## Screening of crystals that contain boron for Debye temperature

Among 12 crystals that contain boron, a crystal is sought whose Debye temperature equals 270 K, within 20 K. Each candidate is calculated in turn with PET-MAD-S 1.6 in UPET. Known from earlier calculations, the volume per atom of the candidates is as follows.

```
candidate           volume per atom (Å³)
AlGaBP3 (Imm2)                      17.2
Al3B2As3P2 (R3m)                    18.2
Zr2RuB (P6_3/mmc)                   16.6
Ta2VB6 (R-3m)                        8.7
InBSb2 (R3m)                        25.7
BN (wurtzite)                        5.9
WMoSiB (P3m1)                       13.0
InBH4S (F-43m)                       9.9
ScRuB (P-62m)                       13.0
LaCd2Ru2B (P4/mmm)                  18.2
AlBSbP (P3m1)                       19.5
InBBiAs (R3m)                       24.6
```

Guided by earlier results for crystals that contain boron, in which a larger volume per atom mostly came with a lower Debye temperature, the search picks its candidates accordingly. As a starting point, AlGaBP3 is calculated, giving a Debye temperature of 589 K. The value is above the target. Moving to a larger volume per atom, the search turns to AlBSbP (19.5 Å³), which gives 454 K. From a straight line through the two latest points, a volume per atom of about 22.6 Å³ is expected to meet the target. Next comes InBBiAs, whose volume per atom of 24.6 Å³ is the closest available, with a result of 260 K. The result matches the target of 270 K within the tolerance, so this is the crystal that was looked for.